# Setting the strain normal to the plane of NiRuSi2 (P2_1) by adjusting the biaxial strain in the (001) plane

Aim: find the biaxial strain in the (001) plane at which NiRuSi2 (P2_1) has a strain normal to the plane of -1.742 %, within 0.200 %, using MACE-MPA-0 in MACE 0.3.16. The only available settings are -2, -1, +1 and +2 %.

The search starts at +1 %, which gives -0.983 %. A crystal that is stretched in a plane usually gets thinner across it. With the current value too high, the next setting is +2 %, which yields -1.874 %. That is close enough to the target of -1.742 %, and the search stops after two runs.